Finding the volume per atom at which Au (bcc) attains a chosen pressure

Using revPBE in VASP, I searched for the volume per atom at which the calculated pressure of Au (bcc) equals −4.8 GPa to within 1.0 GPa. Calculations can be carried out only at the following settings: 16.925, 18.207, 19.132 and 19.868 Å³.

I started the search at 18.207 Å³, which gave 1.6 GPa. Given that a smaller volume means a higher pressure, and that the value so far was too high, the appropriate next setting was 19.132 Å³. At this setting I found −4.2 GPa. With −4.2 GPa at 19.132 Å³, the target of −4.8 GPa is met after two runs in total.